The Young's modulus of ZnCdO2 (P3m1) is to be brought to 81.9 GPa, within 3.0 GPa, by a suitable choice of share of Cd replaced by Mg. The calculations use PBE in the unnamed plane-wave code. For this question the available settings are 0, 33.3, 66.7 and 100 %. No other values can be computed.

The result of the first run, at 66.7 %, is 104.8 GPa.

This lies above the target. To see which way the value moves, a second run is made at 100 %, which gives 118.9 GPa.

A straight line through the last two runs reaches the target at about 13 %. The nearest available setting is 0 %, which gives 72.5 GPa.

Following a straight line through the last two runs, the target lies near 20 %. The next run uses 33.3 %, the nearest setting, and gives 87.7 GPa.

The target of 81.9 GPa falls between the results for 0 % and 33.3 %, which are adjacent settings, and neither result is close enough. Of the two, 33.3 % comes nearest with 87.7 GPa. Interpolating linearly, the target would be met at roughly 21 %.